# Finding the strain along [100] under uniaxial stress that gives TiNbMo2 (Imm2) the wanted volume per atom

The question here is at which strain along [100] under uniaxial stress the volume per atom of TiNbMo2 (Imm2) reaches 15.905 Å³, within 0.009 Å³. Calculations with PBEsol in VASP 6.6.1 are used to answer it. The available settings are limited to -1.6, -0.8, 0, +0.8 and +1.6 %, and no runs are possible between or beyond them.

The search begins at 0 %. The result is 15.876 Å³. With the result too low, the choice of the next setting follows from the fact that stretching a crystal usually gives it more volume. Running +0.8 % gives 15.922 Å³. The search ends without a setting inside the tolerance. Settings 0 % and +0.8 % are neighbours, and their results bracket 15.905 Å³ without either falling within range. Of the two, +0.8 % comes closest with 15.922 Å³. Interpolating linearly between them puts the target at about +0.50 %.